Ti6AlSiC4 (P-6m2): determination of the biaxial strain in the (0001) plane that yields a target volume per atom

The biaxial strain in the (0001) plane at which the volume per atom of Ti6AlSiC4 (P-6m2) equals 11.813 Å³ within 0.020 Å³ is sought. Calculations are carried out with PBEsol in VASP. Runs are restricted to the settings -2.25, -1.5, -0.75 and 0 %.

The search is started at 0 %, where 12.089 Å³ is found. So far the result is too high. It is known that stretching a crystal usually gives it more volume. The search is therefore moved to -0.75 %, and 11.957 Å³ is obtained.

From a linear estimate based on the last two results, the target is expected near -1.57 %. The closest setting that can be used is -1.5 %, where 11.826 Å³ is obtained. With this result inside the tolerance, the search is complete after three runs.